At which pressure does the lattice parameter b of Ga3InAs2N2 (Pm) equal 3.5718 Å, within 0.0100 Å? Calculations with SevenNet-l3i5 in SevenNet 0.13.0 settle it. Settings are fixed in advance. They are 0, 4, 8 and 12 GPa, and runs are possible at these only.

The opening run uses 0 GPa. It yields 3.7125 Å. So far the result is too high. Since pressure usually shortens the lattice parameters, the search moves to 8 GPa. That run gives 3.5672 Å. This is within the tolerance. The search ends.